Goal: find among 13 crystals of space group Pmmm one with a density of 10.1 g/cm³ within 0.4 g/cm³. Candidates are calculated one after another using PBEsol in VASP.

Each candidate's mean atomic mass is known in advance:

| candidate | mean atomic mass (u) |
|---|---|
| Re7W | 186 |
| Cs2GeSnBrCl5 | 71 |
| LiLaGeP2 | 56 |
| ZrTi3O8 | 30 |
| MnCoPt2 | 126 |
| MnAlNiIr | 83 |
| Sc2ZrAs2SeS | 63 |
| Ga3In5 | 98 |
| MgZn3Cd2O6 | 45 |
| MnCu3 | 61 |
| Al4Co2NiIr | 60 |
| Fe3CoNi8 | 58 |
| GeSnTe2 | 112 |

Known trend for crystals of space group Pmmm: mean atomic mass and density mostly rise together. The choice of candidates follows this.

1. Sc2ZrAs2SeS is calculated first. It gives 4.9 g/cm³.
2. The value is too low, so the search moves to a higher mean atomic mass. GeSnTe2 has 112 u, and its result is 6.5 g/cm³.
3. The result is below the target. MnCoPt2 has a higher mean atomic mass (126 u) and is tried next. It gives 15.7 g/cm³.

Search ended without a match. From the results so far and the search rule, the wanted crystal should have a mean atomic mass between 112 u and 126 u. No untried candidate has a mean atomic mass in that range. Closest result: GeSnTe2, at 6.5 g/cm³.